PBEsol calculations in the unnamed plane-wave code, one candidate at a time, seek a minimum optical phonon frequency of 74.64 cm⁻¹ (within 2.00 cm⁻¹) among 9 crystals of space group R3 that contain sulfur.

The table gives the mean atomic mass, already known, for every candidate.

<table>
<tr><th>candidate</th><th>mean atomic mass (u)</th></tr>
<tr><td>Cu6Hg3As4S12</td><td>66.70</td></tr>
<tr><td>Ni3SO6</td><td>30.41</td></tr>
<tr><td>Mg6Se5S</td><td>47.73</td></tr>
<tr><td>AlGaIn2S6</td><td>51.87</td></tr>
<tr><td>Mg2GeSnS6</td><td>43.23</td></tr>
<tr><td>Zn6Se5S</td><td>68.27</td></tr>
<tr><td>AlGa2InS6</td><td>47.36</td></tr>
<tr><td>LiTa2AgS6</td><td>66.91</td></tr>
<tr><td>Hg6Se5S</td><td>135.87</td></tr>
</table>

Among crystals of space group R3 that contain sulfur, those with a higher mean atomic mass have mostly had a lower minimum optical phonon frequency in earlier results, and the choice of candidates follows this.

Zn6Se5S comes first and gives 53.75 cm⁻¹. To bring the value up, AlGaIn2S6 with a lower mean atomic mass (51.87 u) is calculated next: 73.44 cm⁻¹. The value falls inside the tolerance, so the search stops with this crystal.